At which strain along [001] under uniaxial stress does the density of Ge2Sb2Te5 (Cm) reach 5.90 g/cm³, within 0.01 g/cm³? Calculations with r2SCAN in VASP 6.6.1 answer this. Only the values -3, -1.5, 0, +1.5 and +3 % can be sampled in the calculations.

We start at 0 %. The result is 5.96 g/cm³. The value so far is too high. We know that stretching a crystal usually lowers its density. The next run therefore used +3 %. It gave 5.84 g/cm³. A linear estimate from the last two runs puts the target near +1.5 %. The closest setting is +1.5 %. It gives 5.90 g/cm³. The result is within the tolerance, so the search stops. In total we made three runs.